One at a time, 11 crystals of space group P-6m2 are calculated with PBEsol in CP2K 2026.2 until one shows a Fermi velocity of 3.9 ×10⁵ m/s, within 0.1 ×10⁵ m/s. All structures had first been relaxed with PBE. Each candidate's mean atomic mass is known beforehand and appears in the table below.

```
candidate	mean atomic mass (u)
Co3Cu	60
CoCuRu2	81
CoCuPt2	128
ZrTaN2	75
TaWN2	98
Al2CoCu	44
FeCo3	58
TaInS2	90
TaCrN2	65
NbVN2	43
HfVN2	64
```

For crystals of space group P-6m2, earlier results indicate that the Fermi velocity is mostly higher where the mean atomic mass is higher. The search uses this as a guide.

1. To begin with, ZrTaN2 is calculated and yields 3.5 ×10⁵ m/s.
2. That is too low, so a crystal with a higher mean atomic mass comes next: CoCuRu2, whose mean atomic mass is 81 u. It gives 3.9 ×10⁵ m/s.

Since this is within the tolerance of the target value, this crystal is the one that was looked for, found after two runs.